The question is which pressure brings the lattice parameter c of TiAl2CoNi2 (Amm2) to 8.7686 Å, within 0.0100 Å. It is answered with r2SCAN in GPAW 26.7.0. Values are available at 0, 4, 8 and 12 GPa. Other settings have no entries.

Run 1 is at 0 GPa. The result is 9.0150 Å. The value so far is too high. Since pressure usually shortens the lattice parameters, the next run uses 4 GPa. It gives 8.9220 Å. A straight line through the last two runs reaches the target at about 10.6 GPa. The nearest available setting is 12 GPa. It gives 8.7648 Å. The result is within the tolerance, so no further run is needed.